We determine, with PBEsol calculations in the unnamed code, the biaxial strain in the (001) plane that brings the mean nearest-neighbour distance of Al2Ga2As3P (P-4m2) to 2.429 Å within 0.001 Å. Calculations are available only at -1, -0.5, 0, +0.5 and +1 %.

The first run, at 0 %, gives 2.424 Å.

The value so far is too low. Since stretching a crystal usually moves its atoms apart, the next setting is +1 %, which gives 2.433 Å.

A straight line through the last two runs reaches the target at about +0.56 %. The nearest available setting is +0.5 %, which gives 2.429 Å.

The target value 2.429 Å is reached within the tolerance, which ends the search.